At which pressure does the lattice parameter c of SiGe2 (Imm2) reach 5.438 Å, within 0.008 Å? Calculations with PET-MAD-S 1.6 in UPET 0.3.1 answer this. Keep in mind that the crystal can be computed at 0, 2, 4 and 8 GPa only.

At 0 GPa, the first calculation gives 5.596 Å. The value so far is too high. Since pressure usually shortens the lattice parameters, the next setting to try is 2 GPa, which gives 5.549 Å. From a straight line through the two latest points, the target should be near 6.7 GPa. At 8 GPa, the nearest possible setting, we get 5.435 Å. Since this value lies within the tolerance, no further run is needed.